For CrWO6 (P4/mmm), the biaxial strain in the (001) plane is varied until the mean nearest-neighbour distance lies within 0.0020 Å of 1.8091 Å. The mean nearest-neighbour distance at each setting is calculated with PBE in Quantum ESPRESSO. Runs are available only at -3, -2, -1 and 0 %.

The first run, at 0 %, gives 1.8323 Å. The last result is too high. Given that stretching a crystal usually moves its atoms apart, the search continues with −1 %. The result there is 1.8208 Å. A linear estimate from the last two runs puts the target near −2.0 %. The closest setting available is −2 %, and it yields 1.8083 Å. The result matches the target of 1.8091 Å within the tolerance, so the search stops after three runs.